The question is which of 14 crystals of space group P3m1 has a Fermi velocity of 1.9 ×10⁵ m/s within 0.1 ×10⁵ m/s. To answer it, we calculate the Fermi velocity with PBE in GPAW 26.7.0, taking the candidates one by one. The crystal structures used here had been relaxed beforehand with PBEsol. The mean atomic mass of each candidate is known beforehand and is listed below.

<table>
<tr><th>candidate</th><th>mean atomic mass (u)</th></tr>
<tr><td>LiNiSO</td><td>28</td></tr>
<tr><td>ZnHgSO</td><td>79</td></tr>
<tr><td>TaNbC</td><td>95</td></tr>
<tr><td>TaNbSi</td><td>101</td></tr>
<tr><td>TaMoN</td><td>97</td></tr>
<tr><td>CoPdPt</td><td>120</td></tr>
<tr><td>Mn2PBr</td><td>55</td></tr>
<tr><td>FeMoAsP</td><td>64</td></tr>
<tr><td>InAgSO</td><td>68</td></tr>
<tr><td>MgCuNF</td><td>30</td></tr>
<tr><td>BeGeSb2</td><td>81</td></tr>
<tr><td>GaAuS2</td><td>83</td></tr>
<tr><td>TaWC</td><td>126</td></tr>
<tr><td>TaVC</td><td>81</td></tr>
</table>

Among crystals of space group P3m1, a higher mean atomic mass has mostly gone together with a higher Fermi velocity in earlier results. We use this trend to decide which candidate to try next.

Beginning with GaAuS2, we find a Fermi velocity of 2.4 ×10⁵ m/s. Since the result is too high, ZnHgSO comes next. Its mean atomic mass of 79 u is lower. The calculation gives 1.9 ×10⁵ m/s. With this result inside the tolerance, we have found the crystal we were looking for.